Candidates: 10 crystals that contain scandium. The density of each is calculated in turn with PET-OMat-S in UPET 0.3.1 until one reaches 8.874 g/cm³ within 0.200 g/cm³.

Known mean atomic mass for all candidates:

<table>
<tr><th>candidate</th><th>structure</th><th>mean atomic mass (u)</th></tr>
<tr><td>YScAl2N4</td><td>Pm</td><td>30.5</td></tr>
<tr><td>LiScO2</td><td>I4_1/amd</td><td>21.0</td></tr>
<tr><td>ScPd3</td><td>Cu3Au type</td><td>91.1</td></tr>
<tr><td>ScZrHf2</td><td>Pmm2</td><td>123.3</td></tr>
<tr><td>Sc2GaIn2N5</td><td>C2/m</td><td>45.9</td></tr>
<tr><td>ScAlIn2N4</td><td>P2/m</td><td>44.7</td></tr>
<tr><td>YSc2InN4</td><td>I4/mmm</td><td>43.7</td></tr>
<tr><td>ScNbCS</td><td>R3m</td><td>45.5</td></tr>
<tr><td>Sc6Al3InN10</td><td>Amm2</td><td>30.3</td></tr>
<tr><td>LiScAuSn</td><td>F-43m</td><td>91.9</td></tr>
</table>

For crystals that contain scandium, earlier results show that those with a higher mean atomic mass mostly have a higher density. The next candidate is chosen on this basis.

First run: YScAl2N4, giving 3.748 g/cm³. To raise the value, a crystal with a higher mean atomic mass is taken: ScZrHf2, at 123.3 u. Its result is 8.936 g/cm³. This is the crystal sought, and the search ends.